Using the biaxial strain in the (100) plane to reach a given strain normal to the plane for In2CuAgSe2S2 (P-4)

Using VASP 6.6.1 with PBE, we search for the biaxial strain in the (100) plane at which the strain normal to the plane of In2CuAgSe2S2 (P-4) equals 2.08 % within 0.20 %. The set of available settings is limited to -1.6, -0.8, +0.8 and +1.6 %.

We start at −0.8 %, which gives 1.10 %. Our value is too low. It is known that a crystal that is stretched in a plane usually gets thinner across it, so the search continues with −1.6 %. This gives 2.17 %. That is within the tolerance, so the search finishes after two runs.